Which of the crystals that contain tin has the wanted formation energy

Our goal is a crystal with a formation energy of -2.2101 eV/atom, allowing 0.0700 eV/atom either way. There are 8 crystals that contain tin to choose from, and each calculation, done with r2SCAN+rVV10 in the unnamed code, covers one of them. For each candidate, the mean nearest-neighbour distance is known from earlier calculations and is shown in the table.

```
candidate,structure,mean nearest-neighbour distance (Å)
Ge3Sn5O8,Imm2,2.1063
GeSnO3,R32,1.9934
SnPb3Te4,Pm-3m,3.2271
WSnTeS3,P2_1/m,2.5009
VSnSe4,P-3m1,2.6121
Si3GeSn4O16,Imm2,1.8478
SiGeSn,C2/m,2.4643
SrSn2PbO6,I-42m,2.1605
```

For crystals that contain tin, earlier results show the mean nearest-neighbour distance and the formation energy mostly rising together, so a larger mean nearest-neighbour distance suggests a higher formation energy. That guides our choice.

Our first calculation is for SrSn2PbO6, and it gives a formation energy of -2.1077 eV/atom.

Too high a result points to a smaller mean nearest-neighbour distance, and Ge3Sn5O8, at 2.1063 Å, is calculated next, yielding -1.3098 eV/atom.

This time the rule of thumb failed: Ge3Sn5O8 took us further from the target. The mean nearest-neighbour distance alone does not decide the outcome. Since the result exceeds the target, the next candidate has a smaller mean nearest-neighbour distance. This is Si3GeSn4O16 (1.8478 Å), which gives -2.2062 eV/atom.

The result is close enough, so the search can stop here with this crystal.